### Tuning the density of ZnTe (wurtzite) by biaxial strain in the (10-10) plane

This memo reports a search for the biaxial strain in the (10-10) plane at which ZnTe (wurtzite) has a density of 5.840 g/cm³, to within 0.020 g/cm³. All runs use PBEsol in the unnamed code. Only the following settings can be checked: -2.4, -1.2, 0, +1.2 and +2.4 %.

First, at 0 %: 5.742 g/cm³.

So far the value is too low, and stretching a crystal usually lowers its density. On that basis −1.2 % is next. Outcome: 5.827 g/cm³.

That is within tolerance of the target, so the search stops here.